**The volume per atom of crystals that contain gallium and the search for a wanted value**

The aim of this search is to find which of 10 crystals that contain gallium has a volume per atom of 30.50 Å³, within 0.70 Å³. The volume per atom is calculated with r2SCAN in VASP for one candidate at a time. Each candidate's mean atomic mass is known from the outset and is listed below.

| candidate | structure | mean atomic mass (u) |
|---|---|---|
| Al3Ga2P5 | Cm | 37.53 |
| GaInTe2 | I4/mcm | 109.94 |
| Al2GaPN2 | Cm | 30.45 |
| Zr6GaTe2 | P-62m | 96.92 |
| RbGaS2 | C2/c | 54.83 |
| GaCdPd10As2 | Pmmm | 99.73 |
| Ga2GeS | I-42d | 61.03 |
| Sc3GaInN5 | I4mm | 38.94 |
| AlGaAsN | P1 | 46.41 |
| ZnAl3GaCdO8 | R3m | 32.60 |

Earlier results suggest a useful rule for crystals that contain gallium: where the mean atomic mass is higher, the volume per atom is mostly larger as well. The search followed this rule in choosing candidates.

As a starting point, Al3Ga2P5 is calculated, giving a volume per atom of 20.39 Å³. As this is below the target, the next candidate is Zr6GaTe2, whose mean atomic mass of 96.92 u is higher. Its calculation yields 21.90 Å³. Since the result lies below the target, the next candidate should have a higher mean atomic mass. This is GaInTe2, with 109.94 u, and its calculation gives 30.90 Å³. This value meets the target within the tolerance, so this crystal is the one being looked for.